## A crystal with a set elastic constant C11 among crystals of four elements

Which of 10 crystals of four elements has an elastic constant C11 of 130.11 GPa, within 10.00 GPa? The elastic constant C11 is calculated for one candidate at a time, with PET-MAD-S 1.6+D3(BJ) in UPET.

The following table gives the formation energy of each candidate. All values come from earlier calculations.

```
candidate    structure  formation energy (eV/atom)
LiIn3P2Te2       P-4m2                     -0.5581
HfGeSeS3          P3m1                     -1.0124
YSc2Al2N5         R-3m                     -1.8288
Ga2In2TeSe3       P3m1                     -0.5941
AlCd2AgTe4       I-42m                     -0.4795
TiSi4GeN8        F-43m                     -1.0819
Al4Te2SeS         P3m1                     -0.6290
Zn2GaCuS4        I-42m                     -0.9132
SrCaI2F2          R-3m                     -3.0456
CuBiPCl           P3m1                     -0.2982
```

The search relies on earlier results for crystals of four elements. In these, the elastic constant C11 is mostly lower where the formation energy is higher. Al4Te2SeS is calculated first. It gives 85.51 GPa. Too low. So the next pick has a lower formation energy. Zn2GaCuS4, with -0.9132 eV/atom, gives 104.26 GPa. Linear estimate: formation energy about -1.3050 eV/atom. Closest left: TiSi4GeN8, at -1.0819 eV/atom. Value: 433.45 GPa. By a straight line through the last two points, the target lies at a formation energy of about -0.9264 eV/atom. The next pick is HfGeSeS3 (-1.0124 eV/atom), which gives 125.93 GPa. This is the crystal the search was for. The search ends.